# The biaxial strain in the (100) plane needed for a chosen mean nearest-neighbour distance in AgGaS2 (I-42d)

The question is at which biaxial strain in the (100) plane the mean nearest-neighbour distance of AgGaS2 (I-42d) reaches 2.345 Å, within 0.001 Å. We answer it with PBEsol calculations in VASP 6.6.1. Any run has to use one of 0, +1.2, +2.4 and +3.6 %. Settings in between are not available.

We start at 0 % and get 2.341 Å.

The current value is too low, and stretching a crystal usually moves its atoms apart. So the next run uses +2.4 %. The result is 2.350 Å.

Fit a straight line to the last two results and the target lands at roughly +1.1 %. At +1.2 %, the nearest setting, we get 2.345 Å.

This is close enough to 2.345 Å, within the tolerance. The search ends after three runs.